The aim is to find the share of Si replaced by Sn that brings the lattice parameter a of SiGe (zinc blende) to 6.2011 Å with a tolerance of 0.0300 Å. Calculations are carried out at the PBE level in the unnamed code. The search is restricted to the discrete settings 0, 25, 50, 75 and 100 %.

An initial run at 50 % yields 5.9013 Å. With the result too low and only one point available, the trend cannot be inferred, so we also calculate at 0 %, obtaining 5.5997 Å. A linear estimate from the two latest runs gives approximately 100 %. Running at the nearest available setting, 100 %, yields 6.2163 Å. The target of 6.2011 Å is reached at 100 %, where the value is 6.2163 Å. In total, three runs were needed.

All calculations are summarised in the following table, in chronological order.

```
share replaced (%)   a (Å)
50                  5.9013
0                   5.5997
100                 6.2163
```